For HfTa2NbN4 (Cmmm), the pressure that gives a lattice parameter c of 3.1355 Å, within 0.0010 Å, is sought here with PBE in VASP. Calculations can be carried out only at the following settings: 0, 1.5, 3, 4.5 and 6 GPa.

Starting at 0 GPa, the result is 3.1496 Å. It is known that pressure usually shortens the lattice parameters. With the current value too high, the search moves to 3 GPa, and the run returns 3.1397 Å. The last two runs, joined by a straight line, put the target near 4.3 GPa. 4.5 GPa is the closest available setting and gives 3.1349 Å. Here the result falls within the tolerance, which concludes the search.